**Search over pressure for the band gap of BeSO4 (I-4)**

The question was at which pressure the band gap of BeSO4 (I-4) reached 7.11 eV, within 0.03 eV. It was answered with PBEsol calculations in GPAW. Runs were available for 0, 4, 8, 12 and 16 GPa, and only for these.

The search began at 4 GPa, which gave 7.32 eV.
The first value exceeded the target, and a second run at 0 GPa was needed to find the direction. It gave 7.12 eV.
Since this met the target within the tolerance, the search was complete after two runs.